# WMo3Se5S3 (P3m1): in-plane stress controlled by biaxial strain in the (0001) plane

We sought the biaxial strain in the (0001) plane at which the in-plane stress of WMo3Se5S3 (P3m1) reaches -3.5 GPa within 0.7 GPa, using PBE+D3(BJ) calculations in VASP. Calculations are available only at the following settings: -3, -1.5, +1.5 and +3 %.

We began at -3 %, which yields -8.2 GPa. Because more stretching needs more tensile stress, a value that is too low indicates on which side the target lies. The next run was therefore made at +1.5 % and yielded 3.6 GPa. A straight line through the last two runs reaches the target at about -1.2 %. The nearest available setting, -1.5 %, gives -3.8 GPa. This lies within the tolerance of the target value, and the search therefore stops here.